The task was to find, by calculation with PBEsol in VASP, the biaxial strain in the (001) plane at which CsSnBr3 (cubic perovskite) has a minimum direct gap of 0.38 eV within 0.01 eV. Keep in mind that we can run it at 0, +0.8, +1.6 and +2.4 %, and at no other setting.

At 0 %, the first calculation gave 0.26 eV. The first run was at one end of the available settings, and its result came out too low. That leaves only the settings on one side, so the next run used +1.6 %, which gives 0.35 eV. Going by a straight line through the last two points, the target should be reached near +2.13 %. The nearest available setting, +2.4 %, gave 0.40 eV. So no available setting works here. The results for the neighbouring settings +1.6 % and +2.4 % bracket 0.38 eV, but both miss the tolerance. +2.4 % is the closer one, giving 0.40 eV. If we join the two results with a straight line, it reaches 0.38 eV at about +2.08 %.